V3Sn (P6_3/mmc): pressure required for a target lattice parameter c

The lattice parameter c of V3Sn (P6_3/mmc) is to be brought to 4.5144 Å (tolerance 0.0040 Å) by varying the pressure. Each run uses PET-OMat-S in UPET 0.3.1. Runs can be set up at 0, 2, 4 and 8 GPa. Intermediate settings are not possible.

First run at 0 GPa: 4.5402 Å.
Current value: too high. Since pressure usually shortens the lattice parameters, the next setting is 2 GPa. Result: 4.5141 Å.
The target was 4.5144 Å, and this result is within tolerance. Done.
By interpolation between the runs, the exact value 4.5144 Å corresponds to about 1.98 GPa.